# Adjusting the biaxial strain in the (001) plane to set the band gap of AlGa5As6 (Cm)

For AlGa5As6 (Cm), we searched for the biaxial strain in the (001) plane yielding a band gap of 0.399 eV within 0.010 eV, with each run calculated at the PBE level in GPAW. Runs can be carried out only at -1, -0.5, 0, +0.5 and +1 %, with no intermediate settings.

We began at 0 %, which yields 0.352 eV.

This is too low, and since a single run does not show which direction to take, a second run was made at −1 %, giving 0.404 eV.

This value is within the tolerance, so the search ends after two runs.